At which share of Ta replaced by Ti does the formation energy of Ta3Si4Ge2 (C222) reach -0.464 eV/atom, within 0.005 eV/atom? Calculations with PBE in GPAW answer this. The data set covers 0, 33.3, 66.7 and 100 % and no other settings.

The first run, at 33.3 %, gives -0.438 eV/atom. This is too high. One run does not show which way to go, so a second run is made at 66.7 %. It gives -0.466 eV/atom. This matches the target of -0.464 eV/atom within the tolerance. The search stops after two runs.